### Strain along [1-100] under uniaxial stress and the volume per atom of Mg4TeSe3 (P3m1)

At which strain along [1-100] under uniaxial stress does the volume per atom of Mg4TeSe3 (P3m1) reach 27.855 Å³, within 0.009 Å³? PBEsol calculations in GPAW 26.7.0 are used to find out. Runs are available only at -0.8, 0, +0.8 and +1.6 %.

The first run, at -0.8 %, gives 27.740 Å³. The last result is too low. Given that stretching a crystal usually gives it more volume, the search continues with +0.8 %. The result there is 27.861 Å³. The value falls inside the tolerance, and the search ends here.